# BN (zinc blende): volume per atom against biaxial strain in the (001) plane

For BN (zinc blende), the volume per atom is to be brought to 5.752 Å³ within 0.020 Å³ by choosing the biaxial strain in the (001) plane. Runs use GFN1-xTB in tblite 0.8.0. Calculations are limited to -4.5, -3, -1.5 and 0 %.

A first run is made at 0 %. It gives 5.890 Å³. The value so far is too high. Since stretching a crystal usually gives it more volume, the next setting is −3 %, on the side this points to. It gives 5.636 Å³. On a linear estimate the target lies at about −1.6 %. The nearest setting that can be used is −1.5 %. It gives 5.762 Å³. That is within the tolerance, so the search ends here.